### Selecting among films that contain nitrogen by work function

Target: a work function of 2.381 eV, within 0.090 eV, among 12 films that contain nitrogen. Each candidate is calculated with PBEsol in GPAW, one after the other.

Earlier calculations give the mean nearest-neighbour distance of each candidate, listed below.

```
candidate       crystal structure                    film  mean nearest-neighbour distance (Å)
Al3AsN2(11-20)               P3m1                   9.8 Å                                1.968
ZrN(001)                rock salt                  13.7 Å                                2.220
Na3N(11-20)                P6/mmm                   4.4 Å                                2.364
Hf2NbN3(001)                 Immm                   4.7 Å                                2.168
Zr2TiN3(001)                 Immm                  18.9 Å                                2.163
Ba2N(11-20)                  R-3m                   9.9 Å                                2.531
TaNb2CN2(110)                I4mm                   8.8 Å                                2.143
TaNb2N3(10-10)                R32                   5.9 Å                                2.100
CrN(110)                rock salt                   4.3 Å                                1.985
In5As3N2(110)                   –  11 Å, N at the surface                                2.365
NbN(11-20)                WC type                   5.9 Å                                2.099
WN(11-20)                 WC type                   7.1 Å                                2.121
```

Earlier results for films that contain nitrogen show that those with a larger mean nearest-neighbour distance mostly have a smaller work function. The search uses this to choose the next candidate.

The first candidate is CrN(110), with a work function of 4.643 eV.

Since the value is above the target, a crystal with a larger mean nearest-neighbour distance is chosen next. This is Na3N(11-20), at 2.364 Å, and it gives 2.280 eV.

The result is too low, so the next candidate has a smaller mean nearest-neighbour distance: Hf2NbN3(001), with 2.168 Å. It gives 3.745 eV.

The result is too high, so the next candidate has a larger mean nearest-neighbour distance: ZrN(001), with 2.220 Å. It gives 2.364 eV.

This crystal meets the target of 2.381 eV, found after four runs.